Calculations with SevenNet-0 in SevenNet 0.13.0, done one candidate at a time, are used to find which of 9 crystals of three elements has a transverse speed of sound of 2.51 km/s within 0.04 km/s.

From earlier calculations, the volume per atom of every candidate is already known:

| candidate | structure | volume per atom (Å³) |
|---|---|---|
| CoNiPt | P3m1 | 12.721 |
| YGaN2 | P-4m2 | 15.213 |
| Ga4As3P | Amm2 | 22.942 |
| ScIn3O6 | R32 | 12.981 |
| AlIn2As3 | Cm | 27.489 |
| Zr3HfO8 | P2 | 12.823 |
| Zr3HfO8 | P1 | 12.065 |
| Nb3RuO8 | R-3 | 10.896 |
| VWSi2 | Pmc2_1 | 13.789 |

Within crystals of three elements, earlier results link a larger volume per atom to a lower transverse speed of sound in most cases, which guides the choice of candidates.

A first calculation, for Nb3RuO8, yields 3.18 km/s.

Too high a value calls for a larger volume per atom. The candidate YGaN2, with 15.213 Å³, is calculated next and gives 2.61 km/s.

Since the result exceeds the target, Ga4As3P follows, its volume per atom being larger at 22.942 Å³. The result is 2.43 km/s.

No match was found. Judging by the results gathered and the rule used to steer the search, the expected volume per atom lies between 15.213 Å³ and 22.942 Å³, but none of the candidates not yet tried falls within it. Of the crystals computed, Ga4As3P came closest, at 2.43 km/s.